At which pressure does the lattice parameter a of ZrAgTeSe (R3m) reach 3.716 Å, within 0.008 Å? Calculations with PBEsol in VASP 6.6.1 are used to answer this question. Calculations are available only at the following settings: 0, 2, 4, 6 and 8 GPa.

The first run, at 8 GPa, gives 3.625 Å.

It is well established that pressure usually shortens the lattice parameters. As the current result was too low, the setting 4 GPa was the sensible next choice, and it returned 3.700 Å.

The last step went the right way but not far enough, so the next run is at 2 GPa, further on. It gives 3.738 Å.

None of the available settings reproduces 3.716 Å within the tolerance. The two adjacent settings 2 GPa and 4 GPa give results on either side of it. The closest is 4 GPa, at 3.700 Å, while a straight line drawn between the two results crosses the target at approximately 3.2 GPa.